**Electron affinity of AgPS3 (C2/m) as a function of thickness of a film with (110) faces**

For AgPS3 (C2/m), the thickness of a film with (110) faces is to be found at which the electron affinity equals 4.306 eV to within 0.001 eV. The question is answered by calculations with PBE, using VASP 6.6.1. No settings other than 5.7, 11.3, 17 and 22.6 Å were considered in the calculations.

The value obtained in the first run, at 17 Å, is 4.303 eV. The result lies below the target. To find the direction, a second run is performed at 11.3 Å, which yields 4.266 eV. The last step went the wrong way, so 22.6 Å, on the other side, is taken next. It gives 4.306 eV. The target 4.306 eV is thereby reached within the tolerance, and no further runs were made.